For ZrSi2 (Cmcm), the thickness of a film with (110) faces required to bring the surface energy to 2.046 J/m², within 0.004 J/m², was established by a series of PBEsol calculations with VASP 6.6.1. The search is limited to the values 3.6, 7.1, 10.7 and 14.3 Å, at which calculations can be performed.

The first calculation, performed at 3.6 Å, yielded 2.122 J/m². The first run sat at the edge of the available settings and exceeded the target. The search therefore moved inward to 7.1 Å, where the result was 2.081 J/m².

A further step in the same direction was taken to 10.7 Å, because the previous one had fallen short. This gave 2.048 J/m². With this value, the target is reproduced within the tolerance, and the search was terminated.